The aim is to find the strain along [0001] under uniaxial stress at which GdGa3O6 (R3) has a band gap of 3.655 eV, to within 0.007 eV. Calculations were carried out with MGGAC in VASP 6.6.1. The geometries were taken from an earlier relaxation performed with PBEsol. Only the following settings can be computed: -2.4, -1.2, 0, +1.2 and +2.4 %.

A first calculation at 0 % gives a value of 3.765 eV. The result lies too high, and one run alone does not indicate the direction of change. A second calculation at +1.2 % yields 3.723 eV. From a linear estimate based on the last two runs, about +3.1 % is expected to give the target. The calculation is therefore run at +2.4 % and returns 3.659 eV. As this lies within the tolerance around the target value, 3.655 eV, the search stops here after three runs.